Question: at which pressure does the mean nearest-neighbour distance of AlBSbP (P3m1) reach 2.1036 Å, within 0.0030 Å? The answer is obtained from PBEsol calculations in VASP. Calculations are available only at 0, 3, 6, 9 and 12 GPa.

Run 1: 0 GPa, result 2.1551 Å. It is known that pressure usually brings the atoms closer together. As the value so far is too high, the search continued with 3 GPa. The result was 2.1356 Å.

A straight line through the last two runs reaches the target at about 7.9 GPa. The nearest available setting is 9 GPa, which gives 2.1025 Å. This is within the tolerance of the target, and the search ends.

Complete list of runs, in order of execution:

```
pressure (GPa)  mean nearest-neighbour distance (Å)
0                                            2.1551
3                                            2.1356
9                                            2.1025
```